### Search over thickness of a film with (001) faces for the minimum direct gap of TiO2 (I4_1/amd)

For TiO2 (I4_1/amd), the thickness of a film with (001) faces giving a minimum direct gap of 1.890 eV, within 0.020 eV, was sought. The runs used PBE in VASP 6.6.1. All crystals were taken in structures that had already been relaxed with PBEsol. Runs were available for 4.8, 7.2, 9.6 and 12 Å, and only for these.

The run at 4.8 Å came first and yielded 2.166 eV.

With the first run at the end of the range and its value too high, only one direction was left to search. The run at 7.2 Å followed and returned 1.903 eV. The result lay within the tolerance of the target, so no further runs were made.